The task is to find, among 14 crystals of space group F-43m, one whose net spin moment per atom equals 0.247 μB to within 0.040 μB. Candidates are calculated one after another with PBEsol, using VASP 6.6.1. Previous calculations have established the mean nearest-neighbour distance of all the candidates, which are summarised in the table below.

| candidate | mean nearest-neighbour distance (Å) |
|---|---|
| BaTiCuH6 | 1.94 |
| CoNiCuSn | 2.55 |
| SmScIr4 | 2.78 |
| NaLaTaFeO6 | 2.05 |
| Cr4AlS8 | 2.21 |
| InMo4Se8 | 2.49 |
| MnNiPtGe | 2.59 |
| CaTaFe4 | 2.57 |
| SrCaScReO6 | 2.12 |
| Ti4FeS8 | 2.31 |
| Ni2CuAg | 2.51 |
| AlCoCuIr | 2.51 |
| BaSrVSbO6 | 2.16 |
| AlCu2Mo | 2.58 |

For crystals of space group F-43m, earlier work suggests a general tendency: where the mean nearest-neighbour distance is larger, the net spin moment per atom is mostly larger as well. The search makes use of this. Beginning with Ti4FeS8, the net spin moment per atom is found to be 0.200 μB. Too low, then. Moving to a larger mean nearest-neighbour distance leads to Ni2CuAg (2.51 Å), for which the calculation returns 0.096 μB. Despite its mean nearest-neighbour distance, Ni2CuAg leaves the value further from the target than before. The guide is imperfect, and the search goes on from here. With the value below the target, MnNiPtGe is chosen for its larger mean nearest-neighbour distance of 2.59 Å. Its result is 0.986 μB. The last result lies above the target, which points to a crystal with a smaller mean nearest-neighbour distance. CoNiCuSn, at 2.55 Å, produces 0.101 μB. Since the value is too low, the next candidate should have a larger mean nearest-neighbour distance. AlCu2Mo, with 2.58 Å, gives 0.258 μB. With this value close to 0.247 μB, the search has found its crystal after five runs.